Calculations with LDA in GPAW are used to find the share of Ni replaced by Pt that brings the lattice parameter a of AlNi (CsCl type) to 2.9967 Å, within 0.0100 Å. Calculations can be done at 0, 25, 75 and 100 % and at no other setting.

The first value, obtained at 25 %, is 2.8986 Å. Too low as it stands, the result leaves the direction open, so a second run is made at 0 %, giving 2.8350 Å. The last two runs, joined by a straight line, point to about 64 %. At 75 %, the nearest setting available, the result is 2.9994 Å. The result lies close enough to 2.9967 Å, so the search stops after three runs.